The question is at which pressure the Fermi velocity of TaAl2Ni (I4/mmm) reaches 2.822 ×10⁵ m/s, within 0.008 ×10⁵ m/s. Calculations with r2SCAN in VASP 6.6.1 are used to answer it. The atomic positions and cell shapes had been optimised with PBEsol in advance. Calculations are available only at 0, 1.5, 3, 4.5 and 6 GPa.

The search begins at 1.5 GPa, which yields 2.839 ×10⁵ m/s. This value is too high. One run does not show which way to move, so a second run is made at 3 GPa. It gives 2.878 ×10⁵ m/s.

Since the last step went the wrong way, 0 GPa is tried instead. It gives 2.798 ×10⁵ m/s. The settings 0 GPa and 1.5 GPa are neighbours, and their results enclose the target of 2.822 ×10⁵ m/s. Both fall outside the tolerance. Of the two, 1.5 GPa is closer, with 2.839 ×10⁵ m/s. The target would be reached at about 0.9 GPa on a straight line between them.

All runs discussed so far are collected in the following table, in the order of their execution.

| pressure (GPa) | mean Fermi velocity (×10⁵ m/s) |
|---|---|
| 1.5 | 2.839 |
| 3 | 2.878 |
| 0 | 2.798 |